**Selecting from crystals that contain zinc by effective hole mass**

The task is to find, among 8 crystals that contain zinc, a crystal whose effective hole mass is 0.432 mₑ, to within 0.030 mₑ. Each candidate is calculated in turn with LDA in FLEUR. Before these calculations, the structures had been relaxed with another method, PBEsol.

The table below lists the minimum direct gap of each candidate, taken from earlier calculations.

| candidate | structure | minimum direct gap (eV) |
|---|---|---|
| La2ZrZnO6 | R-3 | 3.7 |
| Mg5ZnSe6 | Cmmm | 0.7 |
| ZnSiN2 | R-3m | 2.7 |
| InGaZnO4 | R3m | 1.2 |
| Na2MgZnAs2 | P-4m2 | 0.4 |
| ZnGeN2 | R-3m | 1.0 |
| Ca2ZnN2 | I4/mmm | 1.0 |
| ZnCdSe2 | P-4m2 | 0.6 |

The choice is guided by earlier results for crystals that contain zinc. In these, a larger minimum direct gap mostly comes with a larger effective hole mass. First we calculate Na2MgZnAs2 and obtain 0.132 mₑ. Below the target: a larger minimum direct gap is needed, and ZnGeN2, at 1.0 eV, gives 0.627 mₑ. Joining the last two results with a straight line points to a minimum direct gap near 0.8 eV. The closest remaining candidate is Mg5ZnSe6, at 0.7 eV, which yields 0.475 mₑ. A straight line through the last two results puts the target at a minimum direct gap of about 0.6 eV. Of the remaining candidates, ZnCdSe2 comes nearest, with 0.6 eV, and gives 0.142 mₑ. After four runs, it is worth taking stock. The rule behind the search, together with the values computed so far, places the wanted minimum direct gap between 0.6 eV and 0.7 eV. None of the candidates left to try has a value in that interval, so the search stops at this point. Of the crystals computed, Mg5ZnSe6 came closest, at 0.475 mₑ.